## Matching a required minimum direct gap within a set of crystals that contain sulfur

We now seek, among 10 crystals that contain sulfur, a crystal with a minimum direct gap of 1.19 eV, allowing 0.06 eV. The minimum direct gap is obtained with LDA in GPAW for one candidate after another. The geometry of each crystal comes from an earlier relaxation with HSE06, which is a different method from the one used here. The mean atomic mass is already known for all candidates. It is listed in the following table.

```
candidate       structure  mean atomic mass (u)
CaS              P6_3/mmc                  36.1
ZnS           zinc blende                  48.7
CaCu2GeSe2S2           C2                  57.7
Mg5HgSe2S4           P3m1                  50.7
CdSn5S6              C2/m                  74.9
GaCd2AuS4           I-42m                  77.5
ZnS              wurtzite                  48.7
AlAgHg2S4           I-42m                  83.0
PbS2                Fd-3m                  90.4
ScCuS2               R-3m                  43.2
```

The choice is guided by what earlier results show for crystals that contain sulfur: a higher mean atomic mass usually comes with a smaller minimum direct gap.

The first candidate is GaCd2AuS4, whose minimum direct gap comes out as 0.17 eV. The result lies below the target. We therefore turn to a crystal with a lower mean atomic mass, namely CaCu2GeSe2S2 (57.7 u), and obtain 0.89 eV. Too low. Following the rule of thumb, we choose Mg5HgSe2S4, whose mean atomic mass of 50.7 u is lower, and find 1.16 eV. Since the result is within the tolerance, the search has found its crystal.